**Tuning the longitudinal speed of sound of HgTe (zinc blende) by share of Hg replaced by Zn**

A series of Stillinger-Weber calculations in LAMMPS 22 Jul 2025 was undertaken to establish the share of Hg replaced by Zn at which the longitudinal speed of sound of HgTe (zinc blende) lies within 0.050 km/s of 3.117 km/s. The available settings are limited to 0, 25, 50, 75 and 100 %, and calculations at intermediate values are not possible.

The initial run was made at 25 % and produced 2.953 km/s.

To determine the direction of change, given that the value is too low, a second run was made at 0 %. It produced 2.759 km/s.

A linear estimate from the last two results places the target at about 46 %. The run was made at 50 %, the closest setting available, and yielded 3.147 km/s.

The search is therefore complete, having required three runs in total.